Finding the biaxial strain in the (001) plane that gives SrRuO3 (I4/mcm) a chosen volume per atom

The target is a volume per atom of 12.352 Å³ for SrRuO3 (I4/mcm), with a tolerance of 0.010 Å³. We vary the biaxial strain in the (001) plane and calculate each setting with MACE-MPA-0 in MACE 0.3.16. Keep in mind that calculations can be run only at -3, -2, -1 and 0 %, so the answer has to be one of these settings.

The first run, at 0 %, gives 12.550 Å³. The result so far is too high, and stretching a crystal usually gives it more volume. On that basis the search continues with -1 %, which returns 12.450 Å³. From the last two runs, a linear estimate gives about -2.0 %. At -2 %, the nearest available setting, the result is 12.353 Å³. This meets the target of 12.352 Å³ within the tolerance, so no further runs are needed.

All runs from this section are summarised below, listed in the order in which they were done.

```
strain (%),volume per atom (Å³)
0,12.550
-1,12.450
-2,12.353
```